The target is a volume per atom of 15.09 Å³ for TiAl (P4/mmm), with a tolerance of 0.07 Å³. The setting varied is isotropic strain. Each run is an r2SCAN calculation in the unnamed plane-wave code. The settings that can be computed are -3, -2.5, -2, -1.5, -1, -0.5 and 0 %.

The first calculation is done at 0 %. It gives 16.07 Å³.

A value that is too high calls for a change of setting. It is known that a stretched lattice has more volume per atom. This points to -1 %. With -1 %, the value is 15.59 Å³.

A straight line through the last two runs reaches the target at about -2.04 %. The nearest available setting is -2 %. It gives 15.12 Å³.

This lies close enough to the target of 15.09 Å³. The search stops after three runs.